# Identification of a crystal with a specified formation energy among crystals that contain titanium

Among 15 crystals that contain titanium, a crystal with a formation energy of -0.76 eV/atom (tolerance 0.07 eV/atom) was sought. Each candidate was calculated in turn with PET-MAD-S 1.6 in UPET.

Values of mean nearest-neighbour distance for all candidates, taken from previous calculations, were as follows.

| candidate | structure | mean nearest-neighbour distance (Å) |
|---|---|---|
| HfTi2MoN4 | Pmm2 | 2.146 |
| Ti6Ta | I4/mmm | 2.830 |
| Hf2TiNbN2 | Amm2 | 2.124 |
| HfTiC2 | R-3m | 2.229 |
| Ti3Ta2Al11 | P4mm | 2.759 |
| Ti3WSi4 | Pm | 2.452 |
| Ti2V2WC5 | R3m | 2.124 |
| Zr2TiMoN4 | P2/m | 2.186 |
| Ti3NbAl2N2 | P3m1 | 2.274 |
| Ti2PdPtSi4 | Pm | 2.464 |
| TiW | Pmmn | 2.651 |
| ZrTiMoSi6 | P2 | 2.543 |
| ZrTiSi3Ge | C222 | 2.616 |
| Ti2CuAg | P4mm | 2.685 |
| Hf3TiAl2C2 | P3m1 | 2.394 |

The candidates were ordered using a trend found in earlier results for crystals that contain titanium: those with a larger mean nearest-neighbour distance mostly had a higher formation energy.

Run one was done for ZrTiSi3Ge and gave -0.47 eV/atom. The value was above the target. Ti2PdPtSi4 followed, with a smaller mean nearest-neighbour distance of 2.464 Å, and yielded -0.48 eV/atom. To bring the value down, a smaller mean nearest-neighbour distance was needed. Hf3TiAl2C2, at 2.394 Å, was calculated and returned -0.79 eV/atom. This crystal satisfied the criterion, and the search was closed.